For SiGe2Sn (P3m1), the biaxial strain in the (0001) plane giving an in-plane stress of -1.1 GPa (within 0.2 GPa) is determined by a series of PET-OMat-S runs in UPET. No settings other than -1.6, -0.8, +0.8 and +1.6 % were considered in the runs.

A first run at -1.6 % gives -2.0 GPa. So far the value is too low. -0.8 % is tried next, since more stretching needs more tensile stress. It gives -1.0 GPa. This meets the target: at -0.8 %, -1.0 GPa is obtained, after two runs in all.